Which of the sheets that contain tantalum reaches the wanted work function

The search covers 12 sheets that contain tantalum and looks for a work function of 6.9 eV, allowing 0.1 eV. Candidates are calculated singly with PBE+D3(BJ), using GPAW.

The following table gives the mean nearest-neighbour distance of the candidates, taken from calculations made earlier.

\begin{tabular}{lrr}
\hline
candidate & form & mean nearest-neighbour distance (Å) \\
\hline
TaWSe4 & 2 layers & 2.5512 \\
TaS2 & parallel, S over a deeper S & 2.4689 \\
TaMoSe4 & 2 layers & 2.5545 \\
Hf3TaSe5S3 & 2 layers & 2.5622 \\
HfTaTe2S2 & single layer & 2.6038 \\
Ta2NiS5 & single layer & 2.3449 \\
HfTaSe4 & 3 layers & 2.6151 \\
TaBiSe2S2 & single layer & 2.5518 \\
TaSeS & 3 layers & 2.5117 \\
TaSe2 & parallel, Se over a hollow & 2.5970 \\
TaNbO4 & 2 layers & 2.0245 \\
TaSnS4 & 2 layers & 2.4851 \\
\hline
\end{tabular}

The choice is guided by earlier results for sheets that contain tantalum, where the work function is mostly smaller when the mean nearest-neighbour distance is larger. The first calculation, for TaS2, yields 5.1 eV. This is too low, so the next candidate should have a smaller mean nearest-neighbour distance. The choice is TaNbO4, whose mean nearest-neighbour distance is 2.0245 Å, and it gives 6.9 eV. This crystal is therefore the one the search was looking for, and the search ends after two runs.